A shear modulus of 135.4 GPa, to within 3.0 GPa, is sought among 12 crystals that contain nitrogen. Each candidate in turn is calculated with PET-OMAD-S+D3(BJ) in UPET 0.3.1.

Earlier calculations provide the formation energy of every candidate, as listed in the following table.

| candidate | structure | formation energy (eV/atom) |
|---|---|---|
| GaBAsN | P-6m2 | 0.18 |
| YInN2 | I4_1/amd | -0.97 |
| Sc2AlGaN4 | P3m1 | -1.42 |
| AlAgSi2N4 | I-4 | -0.97 |
| Sc2GaIn3N6 | C2/m | -0.72 |
| GaIn2AsN2 | Imm2 | -0.12 |
| Al3AsPN | P3m1 | -0.48 |
| Zn2BrN | P3m1 | -0.27 |
| ScGaN2 | R-3m | -1.24 |
| YSc4InN6 | Cm | -1.77 |
| AlGa3InN5 | Cm | -0.43 |
| YInN2 | R-3m | -1.00 |

Previous work on crystals that contain nitrogen shows that a higher formation energy usually goes with a lower shear modulus. Within crystals that contain nitrogen, this serves as a guide when choosing which candidate to calculate. The search starts with AlGa3InN5, which gives 99.4 GPa. This is too low, so the next candidate has a lower formation energy: YInN2 (I4_1/amd), with -0.97 eV/atom. It gives 99.7 GPa. The result is below the target, which points to a crystal with a lower formation energy. Sc2AlGaN4, whose formation energy is -1.42 eV/atom, gives 58.9 GPa. With Sc2AlGaN4 the result moves the wrong way, so the formation energy is only a rough guide. The search continues from here. Since the result falls short of the target, YSc4InN6 is chosen next for its lower formation energy of -1.77 eV/atom. Its value is 136.5 GPa. Being within the tolerance, this crystal satisfies the search, and no further candidates are examined.